Calculations with MS-PBEl in VASP 6.6.1 were performed for one candidate at a time, to identify which of 11 crystals that contain oxygen has a band gap of 5.59 eV within 0.20 eV. Each candidate is listed below with its mean atomic mass, which was available before the search.

| candidate | structure | mean atomic mass (u) |
|---|---|---|
| Al2O3 | R-3c | 20.4 |
| Si2N2O | Cmc2_1 | 20.0 |
| Ba2WMoO6 | Fm-3m | 65.0 |
| ZrTiO4 | I-4m2 | 33.8 |
| AgGeBO4 | I-4 | 36.5 |
| ScTaO4 | Cmmm | 48.3 |
| NaSr2AuO4 | P4/mmm | 57.4 |
| BaZrO3 | cubic perovskite | 55.3 |
| LiAlO2 | R3m | 16.5 |
| Sr2CuAuO4 | C2/m | 62.5 |
| Sc2TaNbO8 | Immm | 41.0 |

The choice of candidates relied on earlier results for crystals that contain oxygen, in which the band gap is mostly smaller where the mean atomic mass is higher. The search starts with Sr2CuAuO4, which gives 1.44 eV. Too low. Moving to a lower mean atomic mass, the next candidate is Si2N2O (20.0 u), which yields 5.55 eV. With this result within the tolerance, the search is complete. It required two runs.